For CaZn2Sb2 (P-3m1), which pressure gives a mean nearest-neighbour distance of 2.7609 Å, to within 0.0010 Å? Calculations with PBEsol, run in the unnamed plane-wave code, will tell us. Calculations can only be run at the following settings: 0, 0.5, 1 and 1.5 GPa.

The first calculation is made at 0 GPa and gives 2.7731 Å. Our value is too high. It is known that pressure usually brings the atoms closer together, so the search continues with 0.5 GPa. This gives 2.7654 Å. A straight line through the last two runs reaches the target at about 0.79 GPa. The nearest available setting is 1 GPa, which gives 2.7584 Å. Between 0.5 GPa and 1 GPa the result passes through 2.7609 Å, but neither setting gives a value within the tolerance. The nearer one is 1 GPa, with 2.7584 Å. On a straight line between the two results, the target would sit at approximately 0.82 GPa.